Calculations with MACE at the MACE-MPA-0 level are employed to determine the thickness of a film with (10-10) faces at which the mean nearest-neighbour distance of ZnAl2 (CdI2 type) equals 2.757 Å within 0.003 Å. Only the settings 7.3, 9.7, 12.1 and 14.5 Å are accessible to the calculations, which restricts the comparison to these points.

The search begins at 9.7 Å, where the result is 2.731 Å.

This value is too low, and since a single run cannot show which direction to take, a second run is made at 12.1 Å, giving 2.748 Å.

The last step went in the right direction but not far enough, so the next run is made further on, at 14.5 Å, giving 2.757 Å.

The result is therefore close enough to the target, and the search concluded after three runs.